To identify which of 12 crystals of space group P6_3/mmc reaches a density of 1.8 g/cm³ within 0.3 g/cm³, the density is calculated candidate by candidate with revPBE as implemented in VASP 6.6.1. The table below lists the known mean atomic mass of each candidate.

```
candidate  mean atomic mass (u)
Be                         9.01
Pb                       207.20
Y                         88.91
Te                       127.60
Nb                        92.91
Si                        28.09
Hf                       178.49
Ca                        40.08
Sb                       121.76
SrMg2                     45.41
Mn                        54.94
Se                        78.97
```

The choice of candidates was guided by earlier results for crystals of space group P6_3/mmc, according to which those with a higher mean atomic mass mostly show a higher density.

A value of 4.4 g/cm³ is found for the first candidate, Y. This result is too high, so a crystal with a lower mean atomic mass is taken next: SrMg2, with a mean atomic mass of 45.41 u. It gives 2.2 g/cm³. A straight-line estimate through the latest two results gives a mean atomic mass of about 37.50 u. Of the candidates not yet calculated, Ca lies nearest, at 40.08 u, and yields 1.5 g/cm³. This crystal is therefore the one that was sought, and the search was concluded after three runs.